The question is at which strain along [100] under uniaxial stress the uniaxial stress of Si5Sn3 (Cmm2) reaches −1.49 GPa, within 0.20 GPa. It is answered by PBEsol calculations in VASP 6.6.1. The runs are restricted to -2, -1, +1 and +2 %.

A starting run at +1 % yields 1.04 GPa.

Because more stretching needs more tensile stress, a value that is too high indicates on which side the next setting should lie. The setting −2 % was taken and yielded −1.86 GPa.

The results at −2 % and +1 % lie on either side of the target. A run at −1 %, in between, gives −0.81 GPa.

The target of −1.49 GPa could not be met within the tolerance. It lies between the results for −2 % and −1 %, two neighbouring settings, of which −2 % comes closer with −1.86 GPa. Interpolating linearly between the two results, −1.49 GPa is reached at about −1.6 %.